### Pressure as a control on the effective electron mass of AlGa3B2N6 (Cm)

The task: find the pressure at which AlGa3B2N6 (Cm) has an effective electron mass of 0.395 mₑ, within 0.005 mₑ. We calculate with PBEsol in CP2K. Here the calculation accepts only a few settings, namely 0, 4, 8 and 12 GPa.

At 8 GPa, our first run yields 0.438 mₑ.

The result is above the target. To find the direction, we run at 0 GPa as well, and obtain 0.384 mₑ.

The runs at 0 GPa and 8 GPa lie on either side of the target. We therefore calculate at 4 GPa and find 0.411 mₑ.

Settings 0 GPa and 4 GPa are neighbours, and their results bracket 0.395 mₑ. Neither result is close enough. We report 0 GPa as the closest, at 0.384 mₑ, and a linear interpolation puts the target near 1.6 GPa.